**Step by step: matching a target band gap among crystals of three elements**

Among 11 crystals of three elements, we look for one whose band gap comes to 2.65 eV, allowing 0.20 eV either way. We calculate the band gap with HSE06 in Quantum ESPRESSO 7.5, one crystal at a time. These calculations did not relax the structures themselves. The structures had already been relaxed with r2SCAN+rVV10. The table below lists the mean atomic mass of each candidate, which is already known:

| candidate | mean atomic mass (u) |
|---|---|
| CrPS4 (C2/m) | 35.20 |
| CaH2O2 (P-3m1) | 14.82 |
| B2PN (Pm) | 16.65 |
| MgH2O2 (P-3m1) | 11.66 |
| AlB2N3 (Cm) | 15.10 |
| B6P5N (P-62m) | 19.48 |
| B3P2N (Cmcm) | 18.06 |
| FeH2O2 (P-3m1) | 17.97 |
| B2PN (P-6m2) | 16.65 |
| B2PN (Cmm2) | 16.65 |
| B3PN2 (Cmcm) | 15.24 |

Earlier calculations on crystals of three elements show a trend that guides our choice: crystals of this kind with a higher mean atomic mass mostly have a smaller band gap.

We begin the search with MgH2O2. The result is 6.39 eV. To bring the value down, a crystal with a higher mean atomic mass is needed. B6P5N, with a mean atomic mass of 19.48 u, gives 0.84 eV. Since the value is too low, a crystal with a lower mean atomic mass is chosen next. This is CaH2O2, with 14.82 u, and it gives 6.01 eV. A straight line through the last two results puts the target at a mean atomic mass of about 17.85 u. Of the candidates left, FeH2O2 comes nearest, with 17.97 u, and it gives 2.53 eV. This matches the target of 2.65 eV, so this crystal is the one we were looking for. The search took four runs.